At which biaxial strain in the (0001) plane does the volume per atom of SiC (P3m1) reach 9.96 Å³, within 0.01 Å³? To answer this, calculations with Tersoff in LAMMPS are run at several settings. In answering it, we can draw only on calculations at -0.5, 0, +0.5 and +1 %, the settings at which runs are possible.

A first calculation at 0 % returns 9.80 Å³. The result up to this point is too low. It is known that stretching a crystal usually gives it more volume, so the setting has to be shifted accordingly, and with +0.5 % the calculation gives 9.88 Å³. A straight line through the last two runs reaches the target at about +1.00 %. The nearest available setting is +1 %, and there the result is 9.96 Å³. Since this is within the tolerance, no further runs are needed, and the search ends after three runs.

The table below lists all of the runs described above, in the order in which they were made.

| strain (%) | volume per atom (Å³) |
|---|---|
| 0 | 9.80 |
| 0.5 | 9.88 |
| 1 | 9.96 |